Which of 8 crystals that contain tellurium has a minimum direct gap of 0.48 eV, within 0.05 eV? Candidates are calculated one at a time with RPBE in VASP.

For each candidate, the formation energy has been calculated before. These values are summarised in the table that follows.

```
candidate         formation energy (eV/atom)
Zn2TeSe (P3m1)                         -0.56
Pb2TeSe (P3m1)                         -0.43
CaTe (rock salt)                       -1.63
Sc2TeO2 (I4/mmm)                       -2.59
Cd2TeSe (P3m1)                         -0.55
PbTe (rock salt)                       -0.43
GeTe (rock salt)                       -0.05
Cu2Te (C2/c)                            0.05
```

For crystals that contain tellurium, earlier results link the formation energy to the minimum direct gap. Those with a higher formation energy mostly have a smaller minimum direct gap. The search makes use of this trend. Candidate 1 is Pb2TeSe. Its minimum direct gap is 1.38 eV. This result is too high, so the next candidate should have a higher formation energy. It is Cu2Te, with a formation energy of 0.05 eV/atom, and gives 0.36 eV. A straight line through the last two results puts the target at a formation energy of about -0.01 eV/atom. Of the remaining candidates, GeTe comes nearest, with -0.05 eV/atom. It gives 0.45 eV. This crystal meets the target within the tolerance. The search is complete.